### Volume per atom of Si9Ge5 (R3m) as a function of biaxial strain in the (10-10) plane

PET-MAD-S 1.6 calculations with UPET locate the biaxial strain in the (10-10) plane giving Si9Ge5 (R3m) a volume per atom of 20.77 Å³ (tolerance 0.03 Å³). The accessible settings are restricted to -1, -0.5, 0, +0.5 and +1 %.

The first run, at 0 %, gives 21.04 Å³.

With the value too high, the next step follows from physics: stretching a crystal usually gives it more volume. Hence -0.5 %, giving 20.89 Å³.

The linear estimate is about -0.90 %. Its nearest available setting, -1 %, returns 20.75 Å³.

This meets the target of 20.77 Å³ within tolerance, ending the search after three runs.